Finding the pressure at which GaAlN2 (P3m1) reaches a target volume per atom

Using PET-OMAD-S in UPET, we searched for the pressure at which the volume per atom of GaAlN2 (P3m1) equalled 10.762 Å³ within 0.030 Å³. Only 0, 3, 6, 9 and 12 GPa were open to calculation, so the answer had to be chosen from among these values.

We began at 0 GPa and obtained 10.931 Å³. The result so far was too high. Since pressure lowers the volume per atom, the next run used 3 GPa, which gave 10.764 Å³. The value was within the tolerance of the target, which ended the search.